This entry searches 8 crystals of space group R3m for one with a band gap of 0.86 eV, within 0.08 eV. Candidates are calculated one by one with LDA in VASP 6.6.1. Relaxation of the structures was done earlier, with r2SCAN. Known mean atomic mass for each candidate:

```
candidate  mean atomic mass (u)
ZrVC2                      41.5
Hg2TeS                    140.2
AlGa4N5                    37.6
SiC                        20.0
HfMoSiC                    78.6
AlGa4P5                    46.1
AlGa4As5                   68.0
K4BeAsP                    38.8
```

For crystals of space group R3m, earlier results indicate that the band gap is mostly smaller where the mean atomic mass is higher. The search uses this to decide which candidate to try.

Run 1 is ZrVC2. Its band gap comes out as 0.00 eV.

This is too low. The next candidate is SiC, whose mean atomic mass is lower, at 20.0 u. It gives 1.96 eV.

By a straight line through the two latest results, the target lies near a mean atomic mass of 32.1 u. AlGa4N5 is closest among the rest, at 37.6 u, and gives 2.09 eV.

For AlGa4N5, the value moved the wrong way. The mean atomic mass is not the only factor. The search goes on. To bring the value down, we move to K4BeAsP, which has a higher mean atomic mass (38.8 u). Its result is 0.84 eV.

That matches 0.86 eV. Search done after four runs.